It is to be found which of 10 crystals with the Heusler structure reaches a maximum instantaneous d-shell moment of 1.07 μB to within 0.09 μB. For this, PBEsol+DMFT calculations in w2dynamics are run on one candidate at a time. Before the values were calculated, the structures were relaxed with r2SCAN. The DMFT results are for the paramagnetic state at 600 K.

The following table lists the maximum lasting d-shell moment of the candidates, taken from earlier calculations.

| candidate | max. lasting moment of a d shell (μB) |
|---|---|
| MnCo2Ge | 3.40 |
| VMn2Ga | 1.68 |
| MnAlFe2 | 2.80 |
| NbCo2Ir | 1.01 |
| MnCo2Sn | 3.57 |
| AlFeCo2 | 2.55 |
| LiCo2Ge | 0.14 |
| Al2RhIr | 0.04 |
| MnCo2Pb | 3.67 |
| TiTaW2 | 0.14 |

Among crystals with the Heusler structure, a larger maximum lasting d-shell moment has mostly been found together with a larger maximum instantaneous d-shell moment in earlier results. The choice of the next candidate is guided by this.

1. A first calculation was made for VMn2Ga, giving 2.61 μB.
2. Since the result was too high, Al2RhIr was chosen next for its smaller maximum lasting d-shell moment of 0.04 μB. A value of 1.13 μB was obtained.

The result matches the target, 1.07 μB, and this crystal is accepted. The search is completed after two runs.